Searching crystals that contain boron for a target minimum direct gap

Which of 13 crystals that contain boron has a minimum direct gap of 1.865 eV, within 0.300 eV? Each candidate is calculated in turn. The calculations use PBE+D3(BJ) in GPAW. For each candidate, the volume per atom is known from previous calculations. The table collects these values.

```
candidate          volume per atom (Å³)
BAs (zinc blende)                13.557
BPO4 (I-4)                       10.621
GaBP2 (P3m1)                     15.816
B2SbP (P3m1)                     14.461
AlBN2 (P-3m1)                    12.194
Al2BAs2P (Imm2)                  18.570
AlBPN (R3m)                      11.407
BN (wurtzite)                     5.875
AlB3P4 (Imm2)                    16.963
GaB3P4 (P-43m)                   13.597
InB5N6 (R32)                      9.972
B4AsN3 (P-6m2)                   11.324
ScB7P8 (P-6m2)                   15.814
```

The candidates are crystals that contain boron. For such crystals that contain boron, earlier results link a larger volume per atom with a smaller minimum direct gap in most cases. The choice relies on this link.

The first candidate is BPO4. Its minimum direct gap comes out at 7.584 eV.

Too high. The next pick is Al2BAs2P, whose volume per atom is larger, at 18.570 Å³. The result is 0.593 eV.

Drawn straight through the last two results, the line meets the target near 17.124 Å³ in volume per atom. AlB3P4 comes nearest of the rest, at 16.963 Å³. The value is 0.895 eV.

A straight line through the last two results puts the target at a volume per atom of about 11.801 Å³. Of the remaining candidates, AlBN2 comes nearest, at 12.194 Å³. It gives 2.085 eV.

It matches the target of 1.865 eV. The search stops after four runs.